### Using the biaxial strain in its plane to reach a given minimum direct gap for WTe2 (single layer)

At what biaxial strain in its plane does the minimum direct gap of WTe2 (single layer) reach 1.080 eV, to within 0.020 eV? We answer this with calculations using PBEsol in VASP. Calculations are possible at 0, +1, +2 and +3 %, but not at any setting in between.

At +3 %, the first calculation gives 0.892 eV.

At the extreme setting the value is too low. With no setting further out to try, the search has to continue on the opposite side, and +1 % is the next candidate. Its result is 1.089 eV.

This is within the tolerance, so the search stops here.